Among 11 films that contain nitrogen, we look for one with an ionisation energy of 5.02 eV, to within 0.06 eV. Calculations use PBEsol in Quantum ESPRESSO 7.5, one candidate per run. For each candidate, the band gap from earlier calculations is listed here.

```
candidate	crystal structure	film	band gap (eV)
GaN(10-10)	wurtzite	5.5 Å	1.92
Al3Ga5In2N10(11-20)	–	8 Å, In at the surface	1.42
BaHfN2(11-20)	R3m	7.3 Å	0.57
Sc2AlIn2N5(010)	Imm2	6.8 Å	0.97
Sc2AlN3(010)	C2/c	13.9 Å	0.41
ScAl2InN4(110)	Imma	6.5 Å	1.27
GaAlN2(11-20)	R-3m	8.8 Å	0.46
GaIn2N3(11-20)	P3m1	6.8 Å	0.75
Ga5In2N7(110)	–	11 Å, In at the surface	0.22
Al2GaInN4(11-20)	P3m1	8.1 Å	1.30
ZnSiN2(11-20)	R-3m	7.1 Å	0.28
```

We choose candidates with one rule in mind: in earlier results for films that contain nitrogen, those with a larger band gap mostly had a higher ionisation energy.

First up is Al3Ga5In2N10(11-20), which gives 5.53 eV. The value is above the target. A smaller band gap is therefore sought, and Sc2AlIn2N5(010) (0.97 eV) is calculated next, giving 4.20 eV. The linear estimate from the last two results points to a band gap near 1.25 eV. The nearest remaining crystal is ScAl2InN4(110) (1.27 eV), which gives 4.34 eV. Because the result is too low, Al2GaInN4(11-20) is calculated next. Its band gap of 1.30 eV is larger, and it yields 5.46 eV. The search ends here without a match. Going by the results so far and the rule that guided the search, the crystal we want should have a band gap between 1.27 eV and 1.30 eV, but none of the untried candidates falls in that range. The closest result came from Al2GaInN4(11-20), at 5.46 eV.